Finding the pressure at which TaNbC2 (P4/mmm) reaches a target density

At what pressure is the density of TaNbC2 (P4/mmm) equal to 11.42 g/cm³, within 0.02 g/cm³? We answer with PBEsol runs in VASP 6.6.1. Runs are possible only at 0, 2.5, 5 and 10 GPa.

A first run at 0 GPa yields 11.26 g/cm³. Because pressure raises the density, a result that is too low calls for 5 GPa next. It gives 11.42 g/cm³. The result meets the target 11.42 g/cm³ within the tolerance, so no further run is needed.